The target is a mean nearest-neighbour distance of 2.511 Å for GaInAsP (P3m1), with a tolerance of 0.001 Å, and the setting to be varied is the biaxial strain in the (0001) plane. The calculations are done with MACE-MPA-0 in MACE. For this question, the available settings are -2.4, -1.6, -0.8 and 0 %. Runs at any setting in between cannot be made.

As a starting point, a run at 0 % yields 2.520 Å. Stretching a crystal usually moves its atoms apart, as is known from physics. With the current value too high, this fixes the side on which the next setting lies, and -0.8 % was therefore run. Its result was 2.510 Å.

This result lies close enough to the target, so no further runs are needed. A closer estimate follows from interpolating between the runs, which gives about -0.720 % for exactly 2.511 Å.